Finding the number of layers that gives AuBr (P4_2/ncm) a chosen electron affinity

At which number of layers does the electron affinity of AuBr (P4_2/ncm) reach 3.20 eV, within 0.02 eV? Calculations with MS2 in GPAW answer this. The crystal structures were relaxed beforehand with r2SCAN+D3(BJ), a different method from the one used for these values. Calculations are available only at the following settings: 1, 2, 3 and 4 layers.

Our starting point is 2 layers, which gives 3.41 eV.

This lies above the target. To learn which way the value moves, we add a run at 1 layer, and it gives 3.19 eV. This lies close enough to the target, and we stop here.